A crystal with a band gap of 8.58 eV within 0.10 eV is sought among 10 crystals of three elements. The calculations, performed one candidate at a time, employ HSE06+D3(BJ)-ATM in the unnamed code. Structural relaxation preceded the present calculations and was carried out with PBE. The following table gives the known mean atomic mass for all candidates.

| candidate | mean atomic mass (u) |
|---|---|
| AlIn6N7 (C2/m) | 58 |
| KAlF4 (I-4m2) | 24 |
| AlGa6N7 (C2/m) | 39 |
| In4SbP3 (P3m1) | 84 |
| MgZnO2 (P3m1) | 30 |
| Zr2N2O (C2/m) | 45 |
| AgGaS2 (I-42d) | 60 |
| KSbO3 (R-3) | 42 |
| LaY4N5 (R-3m) | 56 |
| BaTiO3 (P6_3/mmc) | 47 |

Within crystals of three elements, a higher mean atomic mass has mostly been found together with a smaller band gap in previous results, and this observation informs which candidate is examined next. The first candidate is LaY4N5, with a calculated band gap of 0.97 eV. The result being too low, the search proceeds to KAlF4, whose mean atomic mass of 24 u is lower. It returns 8.61 eV. This identifies the crystal sought, and no further candidates need to be examined.